This section looks for the pressure at which Si2N2O (Cmc2_1) has a band gap of 5.345 eV. A deviation of 0.030 eV is allowed. The calculations use LDA in Quantum ESPRESSO 7.5. Runs are possible only at the following settings: 0, 4, 8 and 12 GPa.

At 12 GPa, the first run gives 5.638 eV. A value above the target at the end of the range leaves only one direction open. The run with 4 GPa comes next and gives 5.331 eV.

The result matches 5.345 eV within the tolerance. So the search stops after two runs. Between the runs, an interpolation puts exactly 5.345 eV at about 4.36 GPa.